**Screening crystals that contain aluminium for a chosen effective electron mass**

One at a time, 12 crystals that contain aluminium are calculated with optB88-vdW in SIESTA 5.4.2 until one has an effective electron mass of 0.252 mₑ, within 0.020 mₑ.

Earlier calculations give the minimum direct gap of each candidate:

<table>
<tr><th>candidate</th><th>structure</th><th>minimum direct gap (eV)</th></tr>
<tr><td>AlGa2N3</td><td>I-4m2</td><td>2.32</td></tr>
<tr><td>LiLu4AlS8</td><td>F-43m</td><td>1.08</td></tr>
<tr><td>Al2GaInN4</td><td>Pm</td><td>1.69</td></tr>
<tr><td>Al3B5N8</td><td>Imm2</td><td>1.99</td></tr>
<tr><td>Sc3AlN4</td><td>Imm2</td><td>1.94</td></tr>
<tr><td>Al2InN3</td><td>P-3m1</td><td>2.60</td></tr>
<tr><td>NaLiAl2Se4</td><td>C222_1</td><td>2.54</td></tr>
<tr><td>AlGa2P3</td><td>P6_3mc</td><td>1.50</td></tr>
<tr><td>NaLiAl2O4</td><td>C222_1</td><td>4.10</td></tr>
<tr><td>AlIn3N4</td><td>Cm</td><td>0.32</td></tr>
<tr><td>SrAl2SnO6</td><td>R32</td><td>0.51</td></tr>
<tr><td>AlGa2As3</td><td>P6_3mc</td><td>0.35</td></tr>
</table>

In earlier results for crystals that contain aluminium, minimum direct gap and effective electron mass mostly rise together, a larger minimum direct gap coming with a larger effective electron mass. The next candidate is chosen accordingly.

Calculated first, LiLu4AlS8 gives 0.378 mₑ. This is more than the target, which points toward a smaller minimum direct gap. AlIn3N4, with 0.32 eV, gives 0.059 mₑ. By a straight line through the last two points, the target lies at a minimum direct gap near 0.78 eV. The closest candidate left, SrAl2SnO6 at 0.51 eV, yields 0.242 mₑ. The search therefore ends here with the crystal sought.